This section searches 11 crystals of space group I4/mmm that contain phosphorus for a Young's modulus of 105.7 GPa, with a tolerance of 5.0 GPa. The Young's modulus is calculated for each candidate in turn, with PET-OMat-S in UPET 0.3.1. Earlier calculations provide the volume per atom for all candidates, shown in the table.

```
candidate     volume per atom (Å³)
Ca4P2O                      21.954
YNi2P2C                     13.475
Mg4Cd2P2ICl5                22.983
BaMnBiP                     27.525
FeP                         12.205
Li2P2C                      24.168
Ca2ZnP2                     26.082
CsV2P2                      23.747
Hf2Nb2PC2N                  13.186
Mg4Cd2P2I5Cl                27.883
CsZr2P2                     31.239
```

Earlier results for crystals of space group I4/mmm that contain phosphorus show that those with a larger volume per atom mostly have a lower Young's modulus. This guides the choice of the next candidate. The search starts with BaMnBiP, whose Young's modulus comes out as 43.2 GPa. Too low, so Mg4Cd2P2ICl5 is tried next, with a smaller volume per atom of 22.983 Å³. Its result is 68.7 GPa. To bring the value up, a crystal with a smaller volume per atom is chosen: YNi2P2C, at 13.475 Å³. It gives 151.6 GPa. Since the value is too high, the search turns to a larger volume per atom, choosing Ca4P2O (21.954 Å³). It gives 107.5 GPa. That matches the target of 105.7 GPa, and the search stops with this crystal.